**Search among phosphorus-doped crystals that contain arsenic for a target substitution energy**

We have been working through 9 phosphorus-doped crystals that contain arsenic to find one with a substitution energy of −0.309 eV, within 0.040 eV, by calculating the substitution energy of each candidate in turn with PBEsol in the unnamed code.

The change in volume per atom of each candidate is known from earlier calculations and is listed in the table below.

| candidate | crystal structure | defect | change in volume (%) |
|---|---|---|---|
| RbCd4As3 | R-3m | P-doped, cell of 32 atoms | −0.599 |
| Ca4In4SbAs3 | R3m | P-doped, cell of 48 atoms | −1.220 |
| Cu3AsS4 | Pmn2_1 | P-doped, cell of 32 atoms | −0.014 |
| InAs | zinc blende | P-doped, cell of 32 atoms | −0.565 |
| La6Bi3SbAs2 | C2/m | P-doped, cell of 36 atoms | −1.363 |
| ZnIn2SnAs4 | I-42m | P-doped, cell of 32 atoms | −0.680 |
| In2SbAs | I-42d | P-doped, cell of 32 atoms | −0.660 |
| AlAs | wurtzite | P-doped, cell of 48 atoms | −0.462 |
| Ga3InAs4 | R3m | P-doped, cell of 48 atoms | −0.471 |

Among phosphorus-doped crystals that contain arsenic, a larger change in volume per atom has generally gone together with a higher substitution energy in earlier results, so the search was steered accordingly.

The first candidate was P-doped RbCd4As3, whose substitution energy came out as 0.151 eV.

That was higher than wanted, so the search continued with P-doped ZnIn2SnAs4, which has a smaller change in volume per atom at −0.680 %. Its result was −0.020 eV.

With the value above the target, we moved to P-doped Ca4In4SbAs3, whose change in volume per atom of −1.220 % is smaller, and found −0.309 eV.

This is the crystal that was sought, so the search ended here after three runs.